### A search among point defects in crystals that contain nitrogen for a crystal with a given defect formation energy

This search looks among 12 point defects in crystals that contain nitrogen for one whose defect formation energy is 2.03 eV within 0.20 eV, calculating candidates one by one with PBE in VASP. The table below gives the outward shift of the neighbours of each candidate, taken from earlier calculations.

| candidate | crystal structure | defect | mean outward shift of neighbours (Å) |
|---|---|---|---|
| TiNbCN | P4/mmm | C vacancy, cell of 31 atoms | 0.08 |
| Zr4C3N | R-3m | N-on-C antisite (site 1 of 2), cell of 32 atoms | 0.01 |
| HfTi3CN3 | P4/mmm | Hf-on-Ti antisite (next to 6 N), cell of 32 atoms | 0.02 |
| YSc3AlN5 | R3m | Sc vacancy (site 2 of 3), cell of 29 atoms | 0.16 |
| Zr2HfTiN2 | Amm2 | Ti vacancy, cell of 23 atoms | 0.08 |
| HfMoCN | P3m1 | C vacancy, cell of 35 atoms | 0.01 |
| Sc4AlN5 | C2/m | Al-on-Sc antisite (site 1 of 2), cell of 30 atoms | -0.07 |
| Ga2InN3 | P3m1 | In vacancy (site 1 of 2), cell of 35 atoms | 0.07 |
| Nb4C3N | Fmm2 | C vacancy (site 2 of 2), cell of 23 atoms | 0.05 |
| Si3Ge2SnN8 | Pm | Sn-on-Si antisite (site 3 of 3), cell of 28 atoms | 0.21 |
| Si2GeSn3N8 | Pm | N vacancy (site 3 of 8), cell of 27 atoms | 0.11 |
| Sc2AlInN4 | Pmmm | In vacancy, cell of 31 atoms | 0.10 |

Among point defects in crystals that contain nitrogen, a larger outward shift of the neighbours has mostly gone with a higher defect formation energy in earlier results, which helped direct the search.

The first candidate is the Sc vacancy in YSc3AlN5, whose defect formation energy comes out as 8.95 eV. The value exceeds the target, so the next candidate has a smaller outward shift of the neighbours. This is the C vacancy in HfMoCN, with 0.01 Å, and it gives 0.87 eV. A linear estimate from the last two results places the target near an outward shift of the neighbours of 0.03 Å, so we take the Hf-on-Ti antisite in HfTi3CN3, the closest remaining candidate at 0.02 Å, which yields -0.20 eV. The result for the Hf-on-Ti antisite in HfTi3CN3 moved away from the target, against the rule of thumb, so the outward shift of the neighbours is not all that counts. The search continues. Since the result lies below the target, we turn to a crystal with a larger outward shift of the neighbours, namely the C vacancy in TiNbCN (0.08 Å), which yields 0.27 eV. The result is below the target, so the N vacancy in Si2GeSn3N8, with a larger outward shift of the neighbours of 0.11 Å, is calculated next and gives 1.89 eV. Its value matches the target of 2.03 eV within the tolerance, so this crystal is the one the search was looking for.